Our question: which of 11 crystals of space group Cm that contain tellurium has a volume per atom of 33.50 Å³, within 0.30 Å³? We calculate the volume per atom for one candidate at a time, with PET-MAD-S 1.6 in UPET 0.3.1. The table below lists the mean atomic mass of each candidate. These values are already known.

```json
[
  {"candidate": "Cd6TeSeS4", "mean atomic mass (u)": 84},
  {"candidate": "Sn2Pb4TeSe2S3", "mean atomic mass (u)": 121},
  {"candidate": "Hf3SnTeSe2S5", "mean atomic mass (u)": 92},
  {"candidate": "Mg2Cd3Te4S", "mean atomic mass (u)": 93},
  {"candidate": "Mg2Hg3Te4S", "mean atomic mass (u)": 119},
  {"candidate": "Mg3Cd4Te6Se", "mean atomic mass (u)": 98},
  {"candidate": "Mg2Zn3Te4S", "mean atomic mass (u)": 79},
  {"candidate": "Ge3Sn2Te5", "mean atomic mass (u)": 109},
  {"candidate": "Sn4TeSe2S5", "mean atomic mass (u)": 77},
  {"candidate": "Al2GaAu3Te6", "mean atomic mass (u)": 123},
  {"candidate": "Ge2Bi2Te5", "mean atomic mass (u)": 133}
]
```

We can use a trend seen in crystals of space group Cm that contain tellurium. Those with a higher mean atomic mass mostly have a larger volume per atom.

Candidate one is Mg2Zn3Te4S, with a result of 28.29 Å³.

Since the value is too low, a crystal with a higher mean atomic mass is chosen next. This is Ge3Sn2Te5, with 109 u, and it gives 30.02 Å³.

To bring the value up, the next candidate has a higher mean atomic mass: Al2GaAu3Te6 (123 u). The result is 30.73 Å³.

With the result below the target, the search moved to Ge2Bi2Te5, whose mean atomic mass is higher at 133 u, and obtained 33.38 Å³.

We have found the crystal we were looking for. The search is over.